Selecting from crystals of three elements by minimum direct gap

We search 14 crystals of three elements for a minimum direct gap of 4.9 eV, within 0.1 eV, with one r2SCAN+D3(BJ) calculation in VASP per candidate. From earlier calculations, the candidates have the following formation energies.

```
candidate	structure	formation energy (eV/atom)
ScB6N7	Fmm2	-1.21
AsSI	Pnma	-0.33
PtSnS4	P3m1	-0.53
NbInF8	Amm2	-3.08
BiSbTe3	P2_1/m	-0.20
GaB7N8	Imm2	-1.00
Zr2SeS3	P3m1	-1.59
BiClO	P4/nmm	-1.49
AlIn2P3	I-4m2	-0.47
GaIn3Te4	P3m1	-0.43
Al3Sb2As	I-4m2	-0.31
BiSbSe3	C2/m	-0.31
Cu2WS4	I-42m	-0.57
MoSeS	Pm	-0.90
```

For crystals of three elements, earlier results indicate that the minimum direct gap is mostly smaller where the formation energy is higher. This guides the choice. GaIn3Te4 comes first and gives 0.6 eV. This is too low, so a crystal with a lower formation energy follows: Zr2SeS3 (-1.59 eV/atom), which gives 1.1 eV. Being too low, the result calls for a lower formation energy. NbInF8, with -3.08 eV/atom, gives 4.9 eV. The target is met by NbInF8, at 4.9 eV, after three runs.